Find the strain along [100] under uniaxial stress for which the transverse strain of Ba2HfTiO6 (P4/mmm) equals -0.155 %, within 0.030 %. The calculations use PET-MAD-S 1.6+D3(BJ) and run in UPET. The runs can be done at -1.6, -0.8, +0.8 and +1.6 %. No other settings are possible.

The first run is at -0.8 %. It gives 0.170 %. We have a value that is too high. It is known that a crystal that is stretched in one direction usually shrinks across it. This points to +0.8 % as the next setting. That run gives -0.171 %. The target of -0.155 % is reached within the tolerance. The search ends after two runs.